Search over biaxial strain in the (001) plane for SiC3 (P-4m2). Goal: density = 3.315 g/cm³ within 0.009 g/cm³. Runs: GFN1-xTB, tblite 0.8.0. Runs are available only at -2, -1, 0, +1 and +2 %.

First run at 0 % gives 3.243 g/cm³. -1 % was chosen next because stretching a crystal usually lowers its density and the value so far is too low. It gives 3.288 g/cm³. Estimate by straight line: -1.6 %. Next run at -2 %: 3.333 g/cm³. Search ends without a match. The target, 3.315 g/cm³, falls between the results for the adjacent settings -2 % and -1 %, and both miss the tolerance. -2 % comes closest with 3.333 g/cm³. A straight line between them crosses the target near -1.6 %.